For a set of 8 crystals of space group Cmcm that contain sulfur, the task is to find one with a lattice parameter a of 4.6681 Å, within 0.0400 Å. Candidates are calculated one by one with MACE-MPA-0+D3(BJ) in MACE 0.3.16. The following table gives the known mean atomic mass of each candidate.

```
candidate  mean atomic mass (u)
TiS5                       34.7
CaIrS2O                    62.5
AgAuS                     112.3
CuBiSCl2                   75.1
CuAgS                      67.8
NaY2CuS4                   49.1
SnS                        75.4
LiAgS                      49.0
```

The choice was guided by earlier results for crystals of space group Cmcm that contain sulfur, among which those with a higher mean atomic mass mostly also have a larger lattice parameter a. Starting with CuBiSCl2, the calculated lattice parameter a is 4.0286 Å. Because this is too low, we move to a higher mean atomic mass and calculate AgAuS, whose mean atomic mass is 112.3 u. This gives 4.6551 Å. The search stopped here, since this crystal gives the required value within the tolerance.